The aim is to find the biaxial strain in the (0001) plane that brings the strain normal to the plane of SiGe2Pb (P3m1) to 1.1 %, within 0.1 %. We answer this with PBE in Quantum ESPRESSO. The available settings are limited to -1.6, -0.8, +0.8 and +1.6 %.

At +1.6 %, the first calculation yields -0.8 %. We know that a crystal that is stretched in a plane usually gets thinner across it. As the present value is too low, the search continues with -0.8 % and obtains 0.5 %. A straight line through the last two runs reaches the target at about -1.91 %. The nearest available setting is -1.6 %, which gives 1.1 %. The search therefore ends after three runs, since the result falls within the tolerance.